We seek the strain along [110] under uniaxial stress at which BaTiO3 (cubic perovskite) attains a maximum zone-centre phonon frequency without LO shift of 453 cm⁻¹ to within 1 cm⁻¹, determining it through PBE calculations in CP2K 2026.2. In practice this question can only be addressed at -2.4, -1.6, -0.8 and 0 %, since these are the only settings at which runs are possible.

The opening run is made at -1.6 % and returns 465 cm⁻¹.

Being too high, the value calls for a second run to find the direction, and at 0 % this yields 452 cm⁻¹.

This value is within the tolerance of the target, so no further runs were needed, and the search was complete after two runs.